We search 9 crystals of four elements for a transverse speed of sound of 2.642 km/s within 0.060 km/s, running PBEsol in VASP on one candidate after another. Earlier calculations give the mean nearest-neighbour distance of each candidate, as listed below.

| candidate | structure | mean nearest-neighbour distance (Å) |
|---|---|---|
| Ba2NbFeO6 | P4/mmm | 2.1377 |
| Ga2InAsP2 | Cm | 2.3985 |
| Au2HgSiTe4 | I-42m | 2.6354 |
| ZnBe3SeS3 | R3m | 2.1475 |
| YTaSi2O8 | I-4 | 1.7409 |
| Ti4Ni4Si3Ge | P-43m | 2.3873 |
| HfTaNbC3 | I4mm | 2.2267 |
| Al5GaAs3P3 | P3m1 | 2.3941 |
| Al3CoNiPt | P4mm | 2.4970 |

Among crystals of four elements, those with a larger mean nearest-neighbour distance mostly have a lower transverse speed of sound, according to earlier results. We use this to choose the next candidate.

First, HfTaNbC3 yields 4.265 km/s. Too high. The next choice is Au2HgSiTe4, with a larger mean nearest-neighbour distance of 2.6354 Å, and it returns 1.423 km/s. A straight line through the last two results puts the target at a mean nearest-neighbour distance of about 2.4601 Å. The closest remaining candidate is Al3CoNiPt, at 2.4970 Å, and it gives 2.922 km/s. After three runs, the search stops with no hit. The rule that guides it points to a mean nearest-neighbour distance from 2.4970 Å to 2.6354 Å, and the remaining candidates all lie outside that window. Al3CoNiPt comes closest, with 2.922 km/s.